Calculations with r2SCAN in VASP are used to locate the biaxial strain in the (001) plane at which the density of Hf2Ti3N5 (C2/m) equals 8.83 g/cm³ to within 0.02 g/cm³. Runs are available only at -1, 0, +1 and +2 %.

The first run, at 0 %, gives 9.09 g/cm³.

The current value is too high, and stretching a crystal usually lowers its density. This points to +2 % as the next setting. It gives 8.84 g/cm³.

This meets the target of 8.83 g/cm³ within the allowed deviation. No further runs are needed.